At what shear strain between [110] and [001] does In2CdSe4 (P-42m) arrive at a minimum direct gap of 0.84 eV, give or take 0.01 eV? The search below answers this with PBEsol calculations in VASP. Because runs can only be performed at 0, +2.25, +4.5 and +6.75 %, the question comes down to choosing among these settings.

The search begins at 0 %, where the result is 0.88 eV.

The search began at the edge of the range, where the result turned out too high. That narrowed the options to settings on one side only, and the following run, with +4.5 %, gives 0.77 eV.

A straight line through the last two runs reaches the target at about +1.6 %. The nearest available setting is +2.25 %, which gives 0.84 eV.

The result sits close enough to the target to count as a hit, and the search finishes after three runs.

Gathered in one place, the runs look like this, listed from first to last.

| strain (%) | minimum direct gap (eV) |
|---|---|
| 0 | 0.88 |
| 4.5 | 0.77 |
| 2.25 | 0.84 |